## Finding the thickness of a film with (110) faces that gives SrS (rock salt) a chosen electron affinity

At which thickness of a film with (110) faces does the electron affinity of SrS (rock salt) reach 1.687 eV, within 0.008 eV? Calculations with r2SCAN in GPAW answer this. Calculations can be run only at the settings 4.2, 8.5, 12.7 and 16.9 Å, so the answer has to be taken from among these values.

The result of the first run, at 16.9 Å, is 1.763 eV. The search began at the edge of the available settings, where the result came out too high. This leaves one direction open, and the run with 12.7 Å gives 1.690 eV. The target, 1.687 eV, is reached within the tolerance, so the search ends.